I looked for the strain along [001] under uniaxial stress at which the refractive index of BaSrTi2O6 (Amm2) hits 2.558 (tolerance 0.004), using PBEsol in VASP 6.6.1. Runs are only available at -4.5, -3, -1.5 and 0 %.

A first run at 0 % gives 2.484. -3 % comes next, because the first run sat at the limit of the settings and fell short, leaving only one side. It gives 2.559. That is within the tolerance, so the search stops here.